Searching crystals that contain fluorine for a chosen median optical transition energy

Which of 8 crystals that contain fluorine has a median optical transition energy of 9.82 eV, within 0.30 eV? The median optical transition energy is calculated with r2SCAN in VASP, one candidate at a time.

The following table shows the minimum direct gap of each candidate. These values come from earlier calculations.

| candidate | minimum direct gap (eV) |
|---|---|
| TiSnF6 (Fm-3m) | 2.735 |
| NaCdF3 (cubic perovskite) | 5.236 |
| Sc2In2As3F3 (C2) | 0.593 |
| RbCdF3 (cubic perovskite) | 5.514 |
| NbTlF8 (Amm2) | 2.882 |
| VTlF8 (Amm2) | 2.659 |
| CsCdF3 (cubic perovskite) | 5.261 |
| KCdF3 (cubic perovskite) | 5.588 |

In earlier results for crystals that contain fluorine, those with a larger minimum direct gap mostly had a higher median optical transition energy. This rule shapes which candidate comes next.

Starting with Sc2In2As3F3, we get 3.04 eV. The result is too low. The next pick is NbTlF8, with a larger minimum direct gap of 2.882 eV. It returns 8.98 eV. This is below the target. A candidate with a larger minimum direct gap should help, and CsCdF3 has one, at 5.261 eV. Its result is 13.73 eV. The result is too high. The next pick is NaCdF3, with a smaller minimum direct gap of 5.236 eV. It returns 12.14 eV. What the search needed was a crystal with a minimum direct gap between 2.882 eV and 5.236 eV. Both the results so far and the rule guiding the search point to that range. Among the candidates not yet tried, none lies inside it. NbTlF8 came nearest, with 8.98 eV.